## Screening single layers that contain bromine for a specified electron affinity

The question in this section is which of 8 single layers that contain bromine has an electron affinity of 4.261 eV, to within 0.060 eV. The electron affinity was calculated one candidate at a time with r2SCAN+rVV10 in VASP.

Values of the mean nearest-neighbour distance from earlier calculations are available for all the candidates and are listed in the table.

```json
[
  {"candidate": "CrSBr", "mean nearest-neighbour distance (Å)": 2.4278},
  {"candidate": "CrBr3", "mean nearest-neighbour distance (Å)": 2.5041},
  {"candidate": "Bi2BrClO2", "mean nearest-neighbour distance (Å)": 2.5842},
  {"candidate": "NiBr2", "mean nearest-neighbour distance (Å)": 2.5379},
  {"candidate": "CrCoS2Br2", "mean nearest-neighbour distance (Å)": 2.3378},
  {"candidate": "PbBr2", "mean nearest-neighbour distance (Å)": 3.0347},
  {"candidate": "TiBr2", "mean nearest-neighbour distance (Å)": 2.5956},
  {"candidate": "CdBr2", "mean nearest-neighbour distance (Å)": 2.7876}
]
```

The choice of candidates was guided by earlier results for single layers that contain bromine, in which a larger mean nearest-neighbour distance is mostly accompanied by a smaller electron affinity.

The first candidate is CrBr3, and its electron affinity comes out as 4.806 eV. The value is above the target, so the next candidate has a larger mean nearest-neighbour distance. This is TiBr2 (2.5956 Å), which gives 4.260 eV. This is within the tolerance, so this crystal is the one that was being looked for.